### Finding a crystal with a required bulk modulus among crystals of the WC type

We wish to identify which of 11 crystals of the WC type comes within 10 GPa of a bulk modulus of 114 GPa. Each candidate is calculated separately in UPET with PET-OMAD-S.

Earlier calculations have already given the volume per atom of every candidate. These values are collected in the following table.

```
candidate  volume per atom (Å³)
VSe                       14.83
YNb                       22.56
NbN                       10.67
WP                        14.24
MoC                       10.17
NbC                       11.33
IrRu                      13.65
TiSe                      16.47
TaC                       11.32
YTe                       28.29
WSi                       14.56
```

For crystals of the WC type, earlier results suggest a simple rule: where the volume per atom is larger, the bulk modulus is mostly lower. We let this rule guide the search. The first candidate is WSi, with a calculated bulk modulus of 222 GPa. Since the value is too high, the next candidate should have a larger volume per atom. We take YNb (22.56 Å³) and find 84 GPa. The result falls short of the target. Following the rule of thumb, we move to a smaller volume per atom and calculate TiSe, whose volume per atom is 16.47 Å³. The result is 120 GPa. Its value matches the target of 114 GPa within the tolerance, so this crystal is the one we sought.